We seek, among 10 crystals of three elements, a crystal whose shear modulus equals 26.69 GPa to within 3.00 GPa. Each candidate is computed in turn with MACE-MPA-0 in MACE.

Previously calculated values of the volume per atom for all candidates are collected in the table that follows.

```
candidate  structure  volume per atom (Å³)
TaIr2Mo5       P-4m2                15.600
CrCu2O4         Imma                10.396
Mg6CdS7         R-3m                18.208
Al5P3N2          R3m                16.428
Pb4TeS3        Pm-3m                29.581
SiSn3O8         P2/m                11.380
HfVNi6         P-6m2                12.071
Al4CoPt         I422                15.124
K5Sr2Bi3      I4/mmm                44.770
TaNbCo6       P4/mmm                12.180
```

Within crystals of three elements, previous results link a larger volume per atom mostly to a lower shear modulus. The next candidate is chosen with this in mind. We begin with Al4CoPt, obtaining 51.08 GPa. A larger volume per atom is needed, and Mg6CdS7 (18.208 Å³) is calculated next, returning 42.30 GPa. Next is Pb4TeS3, whose volume per atom of 29.581 Å³ is larger. Its result is 22.36 GPa. The search concluded without a match. Based on the results obtained and the rule guiding the selection, the desired crystal should have a volume per atom between 18.208 Å³ and 29.581 Å³, yet none of the remaining untried candidates falls within this range. The closest computed value, 22.36 GPa, was found for Pb4TeS3.